Target in-plane stress for GeSn (P3m1): search over biaxial strain in the (0001) plane

We search for the biaxial strain in the (0001) plane that brings the in-plane stress of GeSn (P3m1) to -0.96 GPa, allowing 0.20 GPa, using PET-OMAD-S in UPET. The setting can take the values -2, -1, +1 and +2 %, and runs at intermediate settings are not possible.

The first run, at -2 %, gives -1.87 GPa. So far the result is too low. It is known that more stretching needs more tensile stress. This points to -1 % as the next setting, which yields -0.88 GPa. That meets the target of -0.96 GPa within the tolerance. The search ends after two runs.